At what pressure does the lattice parameter a of WAsI (P-6m2) reach 3.3271 Å, within 0.0020 Å? We answer this with PBE+D3(BJ) calculations in VASP 6.6.1. Only 0, 1, 2 and 3 GPa can be used as settings for the runs.

At 0 GPa the result is 3.3530 Å.

Pressure usually shortens the lattice parameters, as is well established. With the value too high, the search moves to 1 GPa and obtains 3.3397 Å.

The last two points, joined by a straight line, meet the target at about 1.9 GPa. We used 2 GPa, the nearest setting, which gives 3.3272 Å.

That is within the tolerance of the target, so the search stops here.

For reference, the table below gives every run in the order it was made.

<table>
<tr><th>pressure (GPa)</th><th>a (Å)</th></tr>
<tr><td>0</td><td>3.3530</td></tr>
<tr><td>1</td><td>3.3397</td></tr>
<tr><td>2</td><td>3.3272</td></tr>
</table>